To find a crystal with a Young's modulus of 201 GPa (within 8 GPa) among 10 crystals that contain titanium, I ran PET-OMat-S calculations in UPET 0.3.1, one candidate after another. Here are the volumes per atom of the candidates, as known from previous calculations:

```
candidate            volume per atom (Å³)
Ti2NiRuSi2 (P2_1/m)                13.895
Ti3Al2W3C4 (P-3m1)                 12.469
ZrTi2Cr2N5 (R3m)                    9.742
Ti2AlGa (Pmmm)                     15.975
HfTi5C3N3 (Pm)                     10.300
Ti2TaWN2 (P4mm)                    12.526
Ti3V2C2N3 (R3m)                     9.450
Ti2CrPt (Heusler)                  14.747
TiTa2VO8 (P2/m)                    11.697
ZrTiPb2O6 (P4/mmm)                 13.581
```

I chose candidates with one trend in mind: in earlier results for crystals that contain titanium, those with a larger volume per atom tend to have a lower Young's modulus.

For Ti3V2C2N3, the first candidate, the Young's modulus came out as 388 GPa. Too high, so I moved to a crystal with a larger volume per atom, namely Ti2NiRuSi2 (13.895 Å³), which gave 200 GPa. This crystal fits the target, so no further candidates needed checking.